This section describes a search among 11 crystals of space group C2/m for a Debye temperature of 191.57 K, within a tolerance of 20.00 K. Each candidate was calculated in turn with PBE as implemented in VASP.

Below, the candidates are listed together with their mean nearest-neighbour distance from earlier calculations.

```json
[
  {"candidate": "Si", "mean nearest-neighbour distance (Å)": 2.35},
  {"candidate": "Pb5Te4Se", "mean nearest-neighbour distance (Å)": 3.20},
  {"candidate": "MgHfO3", "mean nearest-neighbour distance (Å)": 1.97},
  {"candidate": "Na3Ag2Cl5", "mean nearest-neighbour distance (Å)": 2.81},
  {"candidate": "Y2ScInN4", "mean nearest-neighbour distance (Å)": 2.35},
  {"candidate": "Ni3P2Cl2", "mean nearest-neighbour distance (Å)": 2.30},
  {"candidate": "Sc4AlN5", "mean nearest-neighbour distance (Å)": 2.19},
  {"candidate": "YSc2AlN4", "mean nearest-neighbour distance (Å)": 2.21},
  {"candidate": "Mg3Sn2PbSe6", "mean nearest-neighbour distance (Å)": 2.85},
  {"candidate": "Mg4SiSnO8", "mean nearest-neighbour distance (Å)": 1.91},
  {"candidate": "K4AgAuBi2", "mean nearest-neighbour distance (Å)": 3.22}
]
```

In earlier results for crystals of space group C2/m, the mean nearest-neighbour distance and the Debye temperature mostly move in opposite directions, so that a larger mean nearest-neighbour distance goes with a lower Debye temperature. We use this to pick candidates.

A first calculation for MgHfO3 gives 348.37 K.

The value lies above the target. A crystal with a larger mean nearest-neighbour distance is therefore next: YSc2AlN4, whose mean nearest-neighbour distance is 2.21 Å. It gives 750.44 K.

With YSc2AlN4, the result went the wrong way, which means the mean nearest-neighbour distance is not all that counts. We nevertheless continue the search. Since the result is too high, we moved to a larger mean nearest-neighbour distance and calculated K4AgAuBi2 (3.22 Å), obtaining 121.61 K.

Fitting a straight line to the last two results gives a mean nearest-neighbour distance of about 3.11 Å for the target. The next candidate is Pb5Te4Se (3.20 Å), the nearest one remaining, which gives 178.79 K.

This crystal therefore meets the requirement, and no further candidates need to be calculated.